We determine the strain along [0001] under uniaxial stress at which the minimum direct gap of Al2GaAs2P (P3m1) reaches 1.106 eV, within 0.006 eV, using PBEsol calculations in FLEUR MaX-R8.1. The crystal structures had been relaxed with PBE before these calculations. Calculations are available only at -1.5, -0.75, 0, +0.75 and +1.5 %.

At 0 %, the first calculation yields 1.185 eV. A single run leaves the direction open, and the value is above the target. We therefore calculate at -0.75 % as well and obtain 1.210 eV.

The linear estimate from the last two runs places the target near +2.37 %. We run at +1.5 %, the closest available setting, and obtain 1.107 eV. The target of 1.106 eV is thus met within the tolerance, and the search stops here.